We want the density of Si3GeO8 (Cmmm) at 4.83 g/cm³, within 0.01 g/cm³. Calculations with PET-OMAD-S+D3(BJ) in UPET 0.3.1 tell us which biaxial strain in the (001) plane achieves this. The answer has to come from a fixed set of settings, because runs are possible only at -1.6, -0.8, 0, +0.8 and +1.6 %.

Our first setting is −1.6 %. It gives 4.96 g/cm³. The value so far is too high. Since stretching a crystal usually lowers its density, we move to 0 %, which gives 4.85 g/cm³. The last step goes the right way but not far enough, so we move on to +1.6 %. It gives 4.74 g/cm³. The target lies between the results at 0 % and +1.6 %, so we run next at +0.8 %, between the two. It gives 4.79 g/cm³. The target, 4.83 g/cm³, lies between the results for 0 % and +0.8 %, but neither is within the tolerance. The closest is 0 %, with 4.85 g/cm³. A straight line between the two results reaches the target at about +0.27 %.